**Finding the biaxial strain in the (001) plane that gives Ba2GeSnO6 (P4/mmm) a chosen mean nearest-neighbour distance**

This section searches for the biaxial strain in the (001) plane that brings the mean nearest-neighbour distance of Ba2GeSnO6 (P4/mmm) to 2.159 Å, to within 0.001 Å, using MACE-MPA-0 calculations in MACE. Runs are possible at -1.2, 0, +1.2 and +2.4 %, and not at any setting in between.

The first run, at −1.2 %, gives 2.151 Å.

Here the value is too low, and stretching a crystal usually moves its atoms apart. This points to +1.2 % as the next setting, which yields 2.168 Å.

The last two results, joined by a straight line, reach the target at about −0.1 %. A run at 0 %, the nearest setting, gives 2.159 Å.

This meets the target of 2.159 Å within the tolerance, and no further runs are needed.